Using GPAW 26.7.0 with HSE06@PBE, the minimum direct gap was computed candidate by candidate to find which of 14 crystals of three elements comes to 3.83 eV within 0.10 eV. Before these calculations, the structures had been relaxed with PBE.

Each candidate's mean atomic mass, known before the search, is shown below.

```json
[
  {"candidate": "Mg2CdO3", "structure": "Cm", "mean atomic mass (u)": 34.84},
  {"candidate": "Ga2InN3", "structure": "P-3m1", "mean atomic mass (u)": 49.38},
  {"candidate": "Ag2GeS3", "structure": "Cmc2_1", "mean atomic mass (u)": 64.09},
  {"candidate": "BaAg2Se2", "structure": "I4/mmm", "mean atomic mass (u)": 102.20},
  {"candidate": "MgSnO2", "structure": "Pm", "mean atomic mass (u)": 43.75},
  {"candidate": "LiBiTe2", "structure": "R-3m", "mean atomic mass (u)": 117.78},
  {"candidate": "Mg3PbF8", "structure": "Cmmm", "mean atomic mass (u)": 36.01},
  {"candidate": "TaSbO5", "structure": "Pm", "mean atomic mass (u)": 54.67},
  {"candidate": "ZnCdO2", "structure": "Pmn2_1", "mean atomic mass (u)": 52.45},
  {"candidate": "Na3IO", "structure": "Pm-3m", "mean atomic mass (u)": 42.37},
  {"candidate": "NaBeAs", "structure": "half-Heusler", "mean atomic mass (u)": 35.64},
  {"candidate": "LiTaO3", "structure": "Cmcm", "mean atomic mass (u)": 47.18},
  {"candidate": "NaNbO3", "structure": "P4/mbm", "mean atomic mass (u)": 32.78},
  {"candidate": "Na3ICl2", "structure": "P-3m1", "mean atomic mass (u)": 44.46}
]
```

For crystals of three elements, earlier results indicate that the minimum direct gap is mostly smaller where the mean atomic mass is higher. This relation was used to choose candidates.

Calculation starts with Ga2InN3, which gives 2.06 eV. Below target. Next is Mg2CdO3, chosen for its lower mean atomic mass (34.84 u), with the result 2.75 eV. Since the value is below the target, the next choice is NaNbO3, whose mean atomic mass is lower at 32.78 u. The result is 3.81 eV. This matches 3.83 eV within the tolerance, and the search ends with this crystal.